For Mg2SeS (P-4m2), the strain along [100] under uniaxial stress is sought at which the band gap equals 2.78 eV to within 0.01 eV. Each run uses PBEsol+D3(BJ) in GPAW. Calculations are available only at -3, -2, -1 and 0 %.

The search begins at 0 %, with a result of 2.82 eV.

With the extreme setting already giving too high a value, only settings in one direction are left to test. Next is -2 %, with a result of 2.73 eV.

The last two runs, joined by a straight line, point to about -0.9 %. At -1 %, the nearest available setting, the result is 2.78 eV.

This meets the target of 2.78 eV within the tolerance, and no further runs are needed.